We seek the pressure at which YNbO4 (Cmmm) has a volume per atom of 12.910 Å³ (tolerance 0.030 Å³). The volume per atom is calculated with PBE, using VASP 6.6.1. Only 0, 2.5, 5 and 7.5 GPa may be used as settings for the runs.

Run 1 at 0 GPa: 13.470 Å³. So far the result is too high, and pressure lowers the volume per atom. This points to 5 GPa, where we obtain 13.087 Å³. A linear estimate from the last two runs puts the target near 7.3 GPa. We take the closest setting, 7.5 GPa, and obtain 12.919 Å³. That lies within the tolerance, and the search is complete after three runs.